Task: tune the pressure until MgCdSn2S4 (Cmmm) has a volume per atom of 20.41 Å³, within 0.10 Å³. All runs are PBE in VASP 6.6.1. The available settings are limited to 0, 2, 4, 6 and 8 GPa, and the answer must be sought among these.

First run at 0 GPa: 22.25 Å³. With the value too high and knowing that pressure lowers the volume per atom, we step over to 4 GPa. That run gives 20.97 Å³. From a straight line through the two latest results, the target should be near 5.7 GPa. At 6 GPa, the closest option, the result is 20.45 Å³. That is within the tolerance, so the search stops here after three runs.